In this exercise we search among 9 crystals of space group Fmmm that contain nickel for one whose longitudinal speed of sound is 5.38 km/s within 0.02 km/s. Each candidate is calculated in turn with PET-OMat-S in UPET 0.3.1. The table below lists, for each candidate, the mean nearest-neighbour distance obtained in earlier calculations.

```
candidate     mean nearest-neighbour distance (Å)
MnFe4Co6Ni5                                 2.475
MnFe3Co2Ni2                                 2.473
Hf3Co4Ni2Si6                                2.366
CoNiB                                       2.120
Fe4Ni                                       2.446
Mn5Fe4Co6Ni                                 2.471
Fe3Ni2                                      2.444
Al2Ni3Pt3                                   2.624
Mn7FeNi8                                    2.501
```

Earlier results for crystals of space group Fmmm that contain nickel show that mean nearest-neighbour distance and longitudinal speed of sound mostly move in opposite directions, so that a larger mean nearest-neighbour distance tends to go with a smaller value of longitudinal speed of sound. We use this to guide the choice among the candidates. For MnFe3Co2Ni2, our first candidate, the result is 5.49 km/s. The value lies above the target, so the next candidate should have a larger mean nearest-neighbour distance. We take Mn7FeNi8, with 2.501 Å, and obtain 5.29 km/s. That falls short, so we pick a candidate with a smaller mean nearest-neighbour distance, namely MnFe4Co6Ni5 (2.475 Å), which yields 5.37 km/s. With this result the search ends, since the crystal matches the target of 5.38 km/s.